Our aim was to find a candidate among 12 films that contain antimony with a maximum atomic spin moment within 0.08 μB of 3.48 μB. The calculations were done one crystal at a time in VASP 6.6.1 with PBE.

Here are the mean nearest-neighbour distances of all the candidates, as found in earlier calculations.

| candidate | crystal structure | film | mean nearest-neighbour distance (Å) |
|---|---|---|---|
| FeSb2(010) | Pnnm | 6.5 Å | 2.554 |
| MnPtSb(110) | half-Heusler | 11.0 Å | 2.641 |
| Cr2SbAs(11-20) | P-6m2 | 3.8 Å | 2.533 |
| TaCoSb(110) | half-Heusler | 4.2 Å | 2.425 |
| FeRh2Sb(100) | I4/mmm | 4.0 Å | 2.598 |
| CoSbO4(100) | I-4m2 | 7.8 Å | 1.915 |
| MnNiSb(110) | half-Heusler | 4.2 Å | 2.433 |
| MnSb3P(110) | – | 8 Å, P at the surface | 2.494 |
| Fe3Sb4As2(010) | – | 10 Å, As at the surface | 2.464 |
| MnSb(10-10) | NiAs type | 3.5 Å | 2.685 |
| Nd2SbO2(101) | I4/mmm | 3.8 Å | 2.421 |
| FeSbO4(110) | I4_1md | 9.4 Å | 1.917 |

For films that contain antimony, a larger mean nearest-neighbour distance usually goes along with a larger maximum atomic spin moment, based on earlier results. This helped us choose the next candidate. We started with FeSb2(010), which gives 1.72 μB. Since this is too low, the next candidate should have a larger mean nearest-neighbour distance. We chose MnSb(10-10) (2.685 Å) and got 3.47 μB. This matches 3.48 μB within the tolerance, so the search is over.